Finding the right pressure for a chosen minimum direct gap in ZrCl4 (P2/c)

At which pressure does the minimum direct gap of ZrCl4 (P2/c) reach 3.81 eV, give or take 0.03 eV? Calculations with r2SCAN+D3(BJ) in VASP can answer that. The choice is limited to the settings that can actually be calculated, namely 0, 1.5, 3 and 6 GPa.

We start at 0 GPa and get 3.99 eV. The opening run sat at one end of the range of settings, and its value was too high. With only one direction left to explore, we move to 1.5 GPa, which produces 3.80 eV. This is close enough to the target of 3.81 eV, and the search stops.